# Dependence of the uniaxial stress of HfTeS (P3m1) on the strain along [11-20] under uniaxial stress

At what strain along [11-20] under uniaxial stress does the uniaxial stress of HfTeS (P3m1) come to −0.76 GPa, within 0.20 GPa? To find out, calculations were run with PBE+D3(BJ) in VASP 6.6.1. Calculations are available only at the settings -2, -1, +1 and +2 %.

Starting at +1 %, the calculation produces 0.90 GPa. It is established that more stretching needs more tensile stress. Since the value so far is too high, the search moved to −1 %, where the calculation gave −0.84 GPa. The result falls within the tolerance, which ends the search after two runs.